The question was at which biaxial strain in its plane the minimum direct gap of Hf2TiS6 (single layer) comes to 1.41 eV, within 0.01 eV. I answered it by calculations with GLLB-SC in GPAW. All structures had first been relaxed with PBEsol, and the calculations were made on those. The calculations can only be carried out at -0.5, 0, +0.5 and +1 %, so the answer is limited to these settings.

The starting point was 0 %, where the result was 1.35 eV. Since the value was too low and the direction was not yet known, I made a second run at +1 %, obtaining 1.47 eV. On a straight line through the two latest runs, the target falls at about +0.50 %. The run at +0.5 %, the closest available, gave 1.41 eV. The target is therefore reached at +0.5 %, where the value is 1.41 eV. This required three runs.